A target minimum direct gap and where to find it among crystals of space group R-3m

Here 9 crystals of space group R-3m are checked one at a time for a minimum direct gap of 3.74 eV, to within 0.10 eV, using revPBE+D3(BJ) in CP2K.

We have the mean nearest-neighbour distance for all candidates from earlier calculations. They are listed here.

| candidate | mean nearest-neighbour distance (Å) |
|---|---|
| Mg3ZnO4 | 2.115 |
| Ag2BrCl | 2.789 |
| RbNaI2O8 | 2.003 |
| LiHF2 | 1.373 |
| Ba2PCl | 3.212 |
| MgS2 | 2.243 |
| NaBiSe2 | 2.945 |
| CsNaI2O8 | 2.020 |
| MgO2 | 1.696 |

In earlier results for crystals of space group R-3m, the minimum direct gap was mostly smaller where the mean nearest-neighbour distance was larger. This helps decide which candidate to try.

We start with RbNaI2O8 and get 1.80 eV.

The last result sits below the target. Next comes LiHF2, with its smaller mean nearest-neighbour distance of 1.373 Å, and it gives 8.52 eV.

Drawing a straight line through the last two results, the target should lie near a mean nearest-neighbour distance of 1.821 Å. The closest remaining candidate is MgO2 (1.696 Å), which gave 2.45 eV.

The search stops here without a match. Going by the results so far and the rule behind the search, the crystal we want should have a mean nearest-neighbour distance between 1.373 Å and 1.696 Å, but none of the untried candidates falls in that range. The closest result was for MgO2, at 2.45 eV.